The task is to find, among 13 crystals of two elements, a crystal with a maximum zone-centre phonon frequency without LO shift of 798 cm⁻¹, within 30 cm⁻¹. Candidates are calculated one after another with r2SCAN in the unnamed code.

The table below lists the candidates together with their mean atomic mass, which is already known.

```
candidate,structure,mean atomic mass (u)
YbTe,rock salt,150.3
Al7Pb,P4/mmm,49.5
HgSe,P3_221,139.8
TiRu,CsCl type,74.5
CO2,P6_222,14.7
LiAg2,CdI2 type,74.2
TiCu,P3m1,55.7
YZn,CsCl type,77.1
VPt,Pmma,123.0
RbH,rock salt,43.2
CoNi,CsCl type,58.8
Zn2Ge,antifluorite,67.8
Ge3Sn,C2/m,84.1
```

Since earlier results for crystals of two elements show that a higher mean atomic mass mostly comes with a lower maximum zone-centre phonon frequency without LO shift, the candidates are chosen with this in mind.

The first candidate is CoNi, and its maximum zone-centre phonon frequency without LO shift comes out as 253 cm⁻¹.

The result falls short of the target. The next candidate therefore has a lower mean atomic mass: CO2 (14.7 u), which gives 1261 cm⁻¹.

From the last two results, a linear estimate places the target near a mean atomic mass of 35.0 u. RbH, with 43.2 u, is the nearest candidate left and gives 442 cm⁻¹.

In total, three runs were carried out. Their results, like the rule used to choose candidates, indicate that the wanted crystal should have a mean atomic mass between 14.7 u and 43.2 u. Since no untried candidate lies within these bounds, the search stops at this point. The nearest value obtained was 442 cm⁻¹, for RbH.